The aim here is a band gap of 1.878 eV for HfTi3O8 (C2/m), accurate to 0.004 eV, and the setting to vary is the biaxial strain in the (100) plane. All runs use PBEsol in VASP. It is worth stating the constraint explicitly: the only settings available for runs are 0, +1.5, +3 and +4.5 %.

The first run, at 0 %, gives 1.937 eV. With the first run at one end of the range and its value too high, there is only one direction left to search. +1.5 % comes next and yields 1.889 eV. We are closer, though not yet there. Continuing to +3 %, we find 1.868 eV. No setting delivers a result within the tolerance. The target of 1.878 eV is bracketed by the adjacent settings +1.5 % and +3 %, but neither one is close enough. We therefore report +3 %, with 1.868 eV, as the nearest, and note that a linear estimate puts the target at about +2.3 %.

The table below lists every run described above, in the order in which they were made.

```
strain (%),band gap (eV)
0,1.937
1.5,1.889
3,1.868
```